**The biaxial strain in the (0001) plane at which Al10WMo (P312) reaches a target strain normal to the plane**

This section looks at the strain normal to the plane of Al10WMo (P312). We look for the biaxial strain in the (0001) plane where it equals −0.6 %, within 0.1 %. All runs use MACE-MPA-0 in MACE 0.3.16. The runs are limited to -2, -1, +1 and +2 %.

The first run is at −1 %. It gives 0.6 %.

It is known that a crystal that is stretched in a plane usually gets thinner across it. The current value is too high, so the next setting was +2 %. This run gave −1.2 %.

The last two runs give a linear estimate of about +1.0 %. The nearest available setting is +1 %. It gives −0.6 %.

This result is within the tolerance. The search took three runs in total.